The question is which biaxial strain in the (001) plane gives SiO2 (rutile) a band gap of 6.775 eV, to within 0.040 eV, and it is answered by HSE06@PBE calculations in GPAW 26.7.0. The geometries were taken from an earlier relaxation with PBE, a method different from the one used here. Calculations are available only at -2.4, -1.2, 0, +1.2 and +2.4 %, so the answer has to be chosen from among these settings.

We begin at 0 % and obtain 7.158 eV. This is too high, and with a single run it is not clear which way to go, so a second run is made at -1.2 %. It gives 7.363 eV. Taking the last two runs as points on a straight line puts the target at roughly +2.2 %. Running at +2.4 %, as near to that as the settings allow, gives 6.798 eV. This meets the target of 6.775 eV within the tolerance, which ends the search.

The table below lists every run described above, in the order in which it was carried out.

```
strain (%)  band gap (eV)
0                   7.158
-1.2                7.363
2.4                 6.798
```